GaInO3 (P6_3/mmc): reaching a target band gap by varying the share of In replaced by Al

Which share of In replaced by Al gives GaInO3 (P6_3/mmc) a band gap of 2.563 eV? A result within 0.070 eV counts as a hit. Runs are made with PBEsol in GPAW. Before these calculations, all structures were relaxed with PBE. The runs are limited to 0, 25, 50, 75 and 100 %.

We begin with 75 %. This gives 2.105 eV.

The value is too low. To find the direction, we try 100 %. This gives 2.529 eV.

The tolerance is met. The search took two runs in total.